Candidates are calculated one after another until one has a formation energy of -1.582 eV/atom, within 0.080 eV/atom. The pool holds 13 crystals that contain indium. The method is MACE-MPA-0 in MACE. The table below lists one value per candidate. That value is the mean nearest-neighbour distance, taken from earlier calculations.

```
candidate     structure  mean nearest-neighbour distance (Å)
ScAlIn2N4          C2/m                                 2.19
YScAlInN4            Cm                                 2.13
ZnIn2SnO6         P-6m2                                 2.07
GaIn3N4             R3m                                 2.10
GaIn3As2P2         P3m1                                 2.56
GaIn3O6             R-3                                 2.08
Al2InAsP2            Cm                                 2.43
AlGaIn2O6         P-6m2                                 1.98
AlIn5Ag6O12       P-31m                                 2.10
In2AsO5             P-1                                 1.89
Ca2LiInO4        P4/mmm                                 2.15
Al2GaInCd2O8         Pm                                 1.99
InAlSb2             R3m                                 2.72
```

Earlier results for crystals that contain indium show a trend. Those with a larger mean nearest-neighbour distance mostly have a higher formation energy. This guides the choice of candidate.

The first candidate is GaIn3N4. Its formation energy comes out as -0.041 eV/atom. The target is lower. Hence In2AsO5 is tried, whose mean nearest-neighbour distance is smaller at 1.89 Å. Its value is -1.542 eV/atom. This crystal meets the target of -1.582 eV/atom. The search ends here.